### Selecting one of the crystals of four elements by its transverse speed of sound

Which of 13 crystals of four elements reaches a transverse speed of sound of 2.612 km/s, within 0.100 km/s? To answer this, I computed the transverse speed of sound of one candidate at a time with PET-OMat-S in UPET 0.3.1.

I list below the mean atomic mass of each candidate, which is known in advance.

```
candidate,structure,mean atomic mass (u)
TiTaCoRu,P4mm,97.20
TiCo6Si3Sn3,P3m1,64.76
ZrTiNb2B8,Cmmm,34.28
LiTl2Bi3Se6,C2/m,126.37
Pd2PtRuSi4,Pm,77.67
VPt7Si5Ge3,Pm,110.93
Hf2NbMoC4,R3m,74.23
AlInAuAs3,Cm,93.92
NiSnP2O8,C2/m,30.61
NiCuAuPt,Pmm2,128.57
Na2AlGaTe4,Pc,81.64
CaLaSn5Pb,Pmmm,122.47
NbPtIrW5,Pmm2,174.93
```

Earlier results for crystals of four elements show that those with a higher mean atomic mass mostly have a lower transverse speed of sound. I used this trend to guide the choice of candidates. I began with AlInAuAs3 and found a transverse speed of sound of 1.179 km/s. With the result too low, I selected TiCo6Si3Sn3, which has a lower mean atomic mass of 64.76 u. It yielded 3.116 km/s. A linear estimate from the last two results places the target near a mean atomic mass of 72.35 u. The nearest remaining candidate is Hf2NbMoC4, with 74.23 u, which gave 4.068 km/s. The calculation for Hf2NbMoC4 departs from the rule of thumb, moving away from the target. Other factors besides the mean atomic mass evidently play a role. I proceeded with the search. Since the result is above the target, the next candidate was Na2AlGaTe4, with a higher mean atomic mass of 81.64 u. This gave 1.373 km/s. Since the result is below the target, the next candidate was Pd2PtRuSi4, with a lower mean atomic mass of 77.67 u. This gave 2.611 km/s. At 2.611 km/s, the 2.612 km/s target is met by Pd2PtRuSi4. In all, the search required five runs.